### Search among crystals that contain lutetium for a prescribed minimum direct gap

Among 11 crystals that contain lutetium, a crystal with a minimum direct gap of 4.11 eV, within 0.08 eV, was sought. The minimum direct gap was calculated for one candidate at a time with r2SCAN in the unnamed plane-wave code. Structural relaxation was carried out beforehand with PBE. For all candidates, the mean atomic mass is already known and is given in the following table.

```
candidate,mean atomic mass (u)
Lu4NbGaO10 (Cc),63.91
Lu2TaNbO8 (P2),62.65
LuAgSO (I-4m2),82.72
LuTlTeSe (R3m),146.48
RbLuSO (R3m),77.12
RbKLu2S4 (C2/m),75.34
Lu2TaPO8 (Cm),57.49
LuYAl2O6 (P4/mmm),41.38
Lu4NbAlO10 (Cc),61.23
LuAl3O6 (R3),35.19
Lu4NbInO10 (Cc),66.72
```

Among crystals that contain lutetium, a higher mean atomic mass has mostly gone with a smaller minimum direct gap in earlier results, and the selection was made accordingly. The search starts with RbKLu2S4, which gives 2.82 eV. The result is too low. The next candidate, LuAl3O6, has a lower mean atomic mass (35.19 u) and gives 5.75 eV. A straight line through the last two results puts the target at a mean atomic mass of about 57.66 u. Of the remaining candidates, Lu2TaPO8 (57.49 u) comes nearest and gives 3.80 eV. To raise the result, a candidate with a lower mean atomic mass was selected: LuYAl2O6, with 41.38 u. It gives 4.15 eV. With this result within the tolerance, the search is complete. It required four runs.